The task is to find the pressure at which the density of states near the Fermi level of LaTaTe (P4/nmm) reaches 1.509 states/eV per atom, within 0.008 states/eV per atom. This is determined by calculations with PBE in VASP. Settings other than 0, 2, 4 and 8 GPa cannot be run.

The first run, at 0 GPa, gives 1.596 states/eV per atom. Starting from an end setting gave a result that is too high. The search therefore proceeds in the one direction left open, to 4 GPa, where the result is 1.510 states/eV per atom. The result is within the tolerance, so no further runs are needed. Total: two runs.